**Screening of single layers for a target ionisation energy**

An ionisation energy of 6.565 eV, within 0.040 eV, is sought among 12 single layers. For this purpose, the candidates are calculated individually with GPAW at the PBE0@PBE level. The crystal structures were relaxed beforehand with r2SCAN+D3(BJ).

The candidates are listed below together with their band gap, taken from earlier calculations.

```json
[
  {"candidate": "HfSeS", "band gap (eV)": 2.346},
  {"candidate": "Hf2Se3S", "band gap (eV)": 2.148},
  {"candidate": "HfS3", "band gap (eV)": 2.748},
  {"candidate": "InS", "band gap (eV)": 3.330},
  {"candidate": "As2Se3", "band gap (eV)": 3.307},
  {"candidate": "Zr2PtSnS8", "band gap (eV)": 2.491},
  {"candidate": "BiSb3Te6", "band gap (eV)": 1.765},
  {"candidate": "Zr2Se3S", "band gap (eV)": 2.137},
  {"candidate": "GaS", "band gap (eV)": 3.963},
  {"candidate": "ZrHf3Se8", "band gap (eV)": 2.041},
  {"candidate": "SbBr3", "band gap (eV)": 4.574},
  {"candidate": "SnSeS", "band gap (eV)": 2.413}
]
```

Candidates were chosen with reference to earlier results for single layers, which show that a larger band gap mostly goes with a higher ionisation energy.

The first candidate is HfS3, for which an ionisation energy of 6.825 eV is obtained. With the result above the target, HfSeS is selected next for its smaller band gap of 2.346 eV. This yields 6.666 eV. From a linear estimate, a band gap of about 2.091 eV is expected to give the target. The calculation is therefore performed for Zr2Se3S (2.137 eV), the closest remaining candidate, giving 6.567 eV. As this value lies within the tolerance of the target, the search among the crystals was concluded with this candidate.